Which of 17 films that contain tungsten has a surface energy of 3.1 J/m², within 0.1 J/m²? The surface energy is calculated with EAM in LAMMPS, one candidate at a time.

Earlier calculations give the mean nearest-neighbour distance of each candidate:

| candidate | crystal structure | film | mean nearest-neighbour distance (Å) |
|---|---|---|---|
| AgW2(11-20) | CdI2 type | 11.6 Å | 2.7430 |
| Ti2TaW3(11-20) | P3m1 | 9.0 Å | 2.7481 |
| TaWMo2(110) | Heusler | 9.0 Å | 2.7237 |
| W2Mo(100) | C2/m | 4.8 Å | 2.7281 |
| WMo5(100) | C2/m | 7.7 Å | 2.6650 |
| TiW6(110) | C2/m | 13.0 Å | 2.7059 |
| WMo3(110) | P4/mmm | 4.5 Å | 2.6790 |
| ReW3(0001) | R-3m | 4.5 Å | 2.6305 |
| TaW(010) | Cmme | 4.6 Å | 2.7280 |
| Ta8W(100) | I4/mmm | 19.6 Å | 2.8149 |
| WMo8(100) | I4/mmm | 9.4 Å | 2.7229 |
| W3Mo(010) | Immm | 6.8 Å | 2.7172 |
| AgW4(110) | I4/mmm | 9.1 Å | 2.7131 |
| TaW2(10-10) | CdI2 type | 3.9 Å | 2.6574 |
| TaWMo(100) | Fmm2 | 6.3 Å | 2.7300 |
| AgW3(010) | Cmmm | 8.8 Å | 2.7329 |
| W4Mo(0001) | R-3m | 4.6 Å | 2.6263 |

Among films that contain tungsten, a larger mean nearest-neighbour distance has mostly gone with a lower surface energy in earlier results, and the search uses this as a guide.

The search starts with Ti2TaW3(11-20), which gives 2.0 J/m².

Since the value lies below the target, ReW3(0001) is chosen next for its smaller mean nearest-neighbour distance of 2.6305 Å. It yields 3.1 J/m².

This is the crystal that was looked for, and the search stops here.